The question is which of 10 crystals with the half-Heusler structure that contain platinum has a Fermi velocity of 3.0 ×10⁵ m/s, within 0.3 ×10⁵ m/s. We calculate the Fermi velocity with PBE in GPAW, one candidate at a time. We did not relax the structures with the same method. They had been relaxed with PBEsol before these calculations.

The candidates and their known mean atomic mass are listed in the table.

```
candidate  mean atomic mass (u)
GaCuPt                    109.4
GaInPt                    126.5
MnPtAs                    108.3
MnPtP                      93.7
TiCuPt                    102.2
MnPtSn                    122.9
NiCuPt                    105.8
InCuPt                    124.5
MnGaPt                    106.6
MnPtSb                    123.9
```

Among crystals with the half-Heusler structure that contain platinum, a higher mean atomic mass has mostly gone together with a higher Fermi velocity in earlier results. That trend helps decide which candidate to try next. Our first calculation was for GaInPt. Its Fermi velocity is 10.8 ×10⁵ m/s. The target lies lower, so we went to a crystal with a lower mean atomic mass: TiCuPt, at 102.2 u, which gives 2.9 ×10⁵ m/s. This is within the tolerance, so this crystal is the one sought.